Finding the thickness of a film with (110) faces that gives BP (zinc blende) a chosen ionisation energy

At what thickness of a film with (110) faces does the ionisation energy of BP (zinc blende) come to 5.951 eV, within 0.010 eV? Calculations with rev-vdW-DF2 in VASP 6.6.1 answer this. Before these calculations, all structures were relaxed with r2SCAN. The available settings are limited to 6.4, 11.2, 16 and 20.8 Å.

We start at 11.2 Å and get 5.745 eV. That is too low, and a single run doesn't tell us which way to go, so a second run is made at 20.8 Å. It gives 5.683 eV.

We went in the wrong direction, so we turn around and calculate at 6.4 Å. The result is 5.946 eV. That is within the tolerance, so the search ends here.